The task is to find, among 9 crystals of the NiAs type, one whose minimum optical phonon frequency is 128 cm⁻¹ within 3 cm⁻¹. The minimum optical phonon frequency comes from PBEsol calculations in the unnamed code, run for one candidate at a time.

Earlier calculations already provide the mean nearest-neighbour distance of all candidates:

| candidate | mean nearest-neighbour distance (Å) |
|---|---|
| NbPt | 2.666 |
| NiSe | 2.463 |
| RhSn | 2.664 |
| GaAs | 2.662 |
| HfN | 2.253 |
| MnTe | 2.769 |
| InAs | 2.841 |
| VSe | 2.553 |
| CrS | 2.374 |

Among crystals of the NiAs type, a larger mean nearest-neighbour distance has mostly gone with a lower minimum optical phonon frequency in earlier results, so the next candidate is chosen accordingly. First up is NbPt. Its minimum optical phonon frequency comes out at 82 cm⁻¹. To bring the value up, the next candidate has a smaller mean nearest-neighbour distance: NiSe (2.463 Å). The result is 97 cm⁻¹. That is too low, so the next pick has a smaller mean nearest-neighbour distance: HfN, with 2.253 Å. It gives 129 cm⁻¹. That result is within the tolerance of the target, so this is the crystal the search was after.